Dependence of the mean nearest-neighbour distance of GaAs (zinc blende) on pressure

The aim is to find the pressure at which the mean nearest-neighbour distance of GaAs (zinc blende) reaches 2.4704 Å, within 0.0020 Å. Calculations with GFN1-xTB in tblite are used to answer this. Runs can be carried out at 0, 1, 2 and 3 GPa, and at no other settings.

The search begins at 1 GPa, where the result is 2.4861 Å.

Given that pressure usually brings the atoms closer together, and that the present value is too high, the setting 2 GPa follows. Its result is 2.4712 Å. In total two runs were needed, as this result falls within the tolerance.